The task is to find the pressure that brings the lattice parameter a of Al2Pt (antifluorite) to 5.868 Å, within 0.003 Å. Each run uses AM05 in SIESTA. Only the settings 0, 1.5, 3 and 4.5 GPa are available for this search.

At 0 GPa, the first calculation gives 5.908 Å.

The value so far is too high. Since pressure usually shortens the lattice parameters, the search moves to 3 GPa, which gives 5.868 Å. The run at 3 GPa meets the target of 5.868 Å with 5.868 Å, after two runs in all.